The target is a volume per atom of 11.59 Å³ for MgVCu2O4 (P-6m2), within 0.01 Å³. The setting to vary is the biaxial strain in the (0001) plane. Each run uses PBE in Quantum ESPRESSO. The choice of setting is limited to -1.5, -1, -0.5 and 0 %.

First run: 0 %. Result: 11.70 Å³. The current value is too high. Physics tells us that stretching a crystal usually gives it more volume. This points to −1 %, which gives 11.59 Å³. That is close enough. The search took two runs.